The aim is to locate the biaxial strain in the (11-20) plane for which the volume per atom of BaCu (P6_3/mmc) comes to 37.324 Å³ within 0.100 Å³, using PBE in CP2K. The calculations can only be done at 0, +1.2, +2.4 and +3.6 %, not at values in between.

The first run, at 0 %, gives 36.730 Å³. The value so far is too low, and since stretching a crystal usually gives it more volume, the next setting to try is +2.4 %, which gives 38.086 Å³. Drawing a straight line through the two most recent points puts the target near +1.1 %, so the next run is at +1.2 %, the closest setting available, and it yields 37.389 Å³. That meets the target within the tolerance, so we can stop here.